**The band gap of crystals that contain magnesium and the search for a target value**

The aim was to find, among 15 crystals that contain magnesium, a crystal with a band gap of 1.791 eV within 0.080 eV. Calculations used PBEsol in SIESTA, one candidate after another.

The table below lists the mean nearest-neighbour distance of each candidate from earlier calculations.

```
candidate       structure  mean nearest-neighbour distance (Å)
Na2Mg3P2S          P4/mmm                                 2.63
Mg3Cd2Se2S3           R3m                                 2.52
Mg4PTe2Br            Pmm2                                 2.59
Mg3CdO4             Pm-3m                                 2.21
MgScTlAg            F-43m                                 2.97
Mg2AlAgSe4          I-42m                                 2.48
Mg2Zn3Cd2HgTe8         Cm                                 2.71
LiMg2AlSe4          I-42m                                 2.47
Mg4Te3Se            Pm-3m                                 2.92
MgCd3Se2S2           Cmm2                                 2.53
MgCdHg2Te4           Pmm2                                 2.81
MgAu            CsCl type                                 2.83
MgSnAs2             I-42d                                 2.63
Mg2Zn2SeS3           P3m1                                 2.39
Mg2Zn2Se3S           P3m1                                 2.46
```

Among crystals that contain magnesium, a larger mean nearest-neighbour distance mostly goes with a smaller band gap, according to earlier results. This trend guided the search. For MgSnAs2, the first candidate, the band gap is 0.455 eV. To raise the result, we chose Mg2Zn2SeS3, whose mean nearest-neighbour distance is smaller (2.39 Å). This gives 1.927 eV. The linear estimate for the mean nearest-neighbour distance is 2.41 Å. Among those left, Mg2Zn2Se3S is closest, at 2.46 Å. Its value is 1.922 eV. To lower the result, we chose Mg2AlAgSe4, whose mean nearest-neighbour distance is larger (2.48 Å). This gives 1.792 eV. Its value matches 1.791 eV within the tolerance, so this crystal is the one we looked for.